The aim is to find, among 9 crystals of space group Immm that contain oxygen, one with a volume per atom of 10.1 Å³ (tolerance 0.3 Å³). Candidates are calculated one by one using r2SCAN in the unnamed plane-wave code.

The mean atomic mass of each candidate is already known and is listed below.

| candidate | mean atomic mass (u) |
|---|---|
| ZrTiSi2O8 | 26.94 |
| Mg2VO3 | 24.59 |
| Sr2FeO3 | 46.51 |
| CsO | 74.45 |
| Ti2SiGeO8 | 27.04 |
| IrW3O8 | 72.64 |
| Ba3SrO8 | 52.30 |
| Mg2ZnO3 | 27.00 |
| BaY2NiO5 | 50.43 |

Earlier work on crystals of space group Immm that contain oxygen suggests that their mean atomic masses and volumes per atom mostly rise together, a higher mean atomic mass going with a larger volume per atom. That guided the selection here.

Ba3SrO8 is calculated first and gives 16.0 Å³. As the result exceeds the target, the next candidate has a lower mean atomic mass. Mg2ZnO3 (27.00 u) yields 9.4 Å³. On a linear estimate the target corresponds to a mean atomic mass of about 29.68 u. Among those left, Ti2SiGeO8 lies closest with 27.04 u. Its result is 9.5 Å³. Too low. Moving to a higher mean atomic mass, the search takes Sr2FeO3, at 46.51 u, which returns 15.0 Å³. The search was closed at this point. Its rule, together with the values found so far, narrows the mean atomic mass of the crystal sought to between 27.04 u and 46.51 u. None of the candidates still untried lies within that range, and the closest result remains Ti2SiGeO8's, at 9.5 Å³.